Searching among crystals of space group R3 that contain oxygen for a chosen transverse speed of sound

Among 14 crystals of space group R3 that contain oxygen, I looked for one with a transverse speed of sound of 2.81 km/s within 0.04 km/s, calculating the transverse speed of sound with PET-OMat-S in UPET 0.3.1 for one candidate at a time.

The following table gives the previously calculated mean nearest-neighbour distance for each candidate.

```
candidate	mean nearest-neighbour distance (Å)
ScFeBi2O6	2.090
Sc2AlBiO6	2.023
Ag6WSiO8	1.911
HfTi2MnO6	2.031
Al2FeBiO6	1.958
HfMnNi2O6	1.980
ZrFe2PbO6	2.056
HfZnFe2O6	2.003
TiFe2PbO6	2.017
NaFeSb2O6	2.038
Sc2TiBiO6	2.053
Li2TaNbO6	1.946
MgTi2CoO6	1.918
HfFe2PbO6	2.050
```

I chose candidates using a trend seen in earlier results for crystals of space group R3 that contain oxygen: those with a larger mean nearest-neighbour distance mostly have a lower transverse speed of sound.

The search opened with HfZnFe2O6, which yielded 3.16 km/s. The value exceeds the target. I therefore chose a candidate with a larger mean nearest-neighbour distance, namely HfTi2MnO6 (2.031 Å), and obtained 3.24 km/s. With HfTi2MnO6, the value went the wrong way, despite the rule of thumb. I conclude that the mean nearest-neighbour distance is not all that counts, and I continued with the remaining candidates. Since the result is above the target, the next candidate was ZrFe2PbO6, with a larger mean nearest-neighbour distance of 2.056 Å. This gave 2.81 km/s. At 2.81 km/s, the 2.81 km/s target is met by ZrFe2PbO6. In all, the search required three runs.